## Tuning the pressure of Si (bcc) by volume per atom

The question is which volume per atom gives Si (bcc) a pressure of -3 GPa, within 1 GPa. Runs at several settings with LDA in VASP answer it. For reference, the available settings are 12.402, 12.966, 13.53, 14.094, 14.657, 15.221 and 15.785 Å³, and no others.

A first run is made at 14.094 Å³. The result is 0 GPa. A value that is too high calls for a change of setting, and a smaller volume means a higher pressure. The next choice is 15.221 Å³, with a result of -6 GPa. A linear estimate based on the two most recent runs points to about 14.66 Å³. Running at the nearest setting, 14.657 Å³, gives -3 GPa. With this, the target of -3 GPa is reached within the tolerance, and no further runs are needed.